Using LDA in SIESTA, we calculated the maximum zone-centre phonon frequency without LO shift for one candidate at a time in order to find which of 15 crystals of space group P4/mmm reaches 197 cm⁻¹ within 20 cm⁻¹.

The following table gives the known mean atomic mass of each candidate.

```
candidate  mean atomic mass (u)
V2CN                      31.98
Ga2Ru                     80.17
Sr2TaBiO6                 66.12
HfTaGe2                  126.17
CsZn4AsP2                 66.41
NiRu                      79.88
Al2CoMo                   52.21
Ta3Mo                    159.70
Mn2GaNiN                  50.46
Al4CoPt                   60.32
MnFe2Co                   56.39
TaNbSi2                   82.51
Li3Sb                     35.65
InAu2Pd                  153.79
CaMgS2                    32.13
```

In previous work on crystals of space group P4/mmm, crystals with a higher mean atomic mass were found for the most part to have a lower maximum zone-centre phonon frequency without LO shift. This observation informed the order in which candidates were examined. The search started with MnFe2Co, yielding 226 cm⁻¹. With the result above the target, the search moved to Al4CoPt, whose mean atomic mass is higher at 60.32 u, and obtained 426 cm⁻¹. Against expectation, Al4CoPt took the value further from the target. The mean atomic mass therefore does not determine the outcome on its own, and the search proceeded. With the result above the target, the search moved to HfTaGe2, whose mean atomic mass is higher at 126.17 u, and obtained 264 cm⁻¹. A linear estimate based on the two latest results puts the target near a mean atomic mass of 153.40 u. The nearest remaining candidate is InAu2Pd, with 153.79 u, which yielded 179 cm⁻¹. As the value lies within the tolerance, this is the crystal sought, found after four runs.